Search among crystals of two elements for a crystal with a set density

It is to be found which of 12 crystals of two elements reaches a density of 8.23 g/cm³ to within 0.10 g/cm³. For this, AM05 calculations in ABINIT 10.8.3 are run on one candidate at a time.

The following table gives the mean atomic mass, already known, for each candidate.

```
candidate,structure,mean atomic mass (u)
PbS,rock salt,119.63
TiTe2,CdI2 type,101.02
SnSb,CsCl type,120.23
InTe,rock salt,121.21
TiSe,NiAs type,63.42
PtMo,WC type,145.52
PbF2,fluorite,81.73
AgI,zinc blende,117.39
PbSe,rock salt,143.09
WO3,ReO3 type,57.96
SrO,rock salt,51.81
PdTe,NiAs type,117.01
```

Earlier results for crystals of two elements show that those with a higher mean atomic mass mostly have a higher density. This trend is used to guide the choice of candidates. A first calculation was made for InTe, giving 6.89 g/cm³. Since the result was too low, PbSe was chosen next for its higher mean atomic mass of 143.09 u. A value of 8.29 g/cm³ was obtained. The target of 8.23 g/cm³ is met by this crystal, so the search is ended here.